Tuning the minimum direct gap of CF4 (C2/c) through the pressure

The goal is to find the pressure at which the minimum direct gap of CF4 (C2/c) comes to 11.546 eV, give or take 0.050 eV. The tool for this is r2SCAN+D3(BJ), run in the unnamed plane-wave code. The calculations could be run only at 0, 2, 4, 6 and 8 GPa.

At 0 GPa, the first calculation yields 10.531 eV. The first result, from an end of the range, was too low. All remaining settings lie on one side of it. The next choice is 4 GPa. That run returns 11.185 eV. A straight line through the last two runs reaches the target at about 6.2 GPa. The nearest available setting is 6 GPa, which gives 11.377 eV. By a linear estimate, the target lies near 7.8 GPa. The next run uses the closest setting, 8 GPa. It returns 11.539 eV. This result is close enough to the target of 11.546 eV. The search is over after four runs.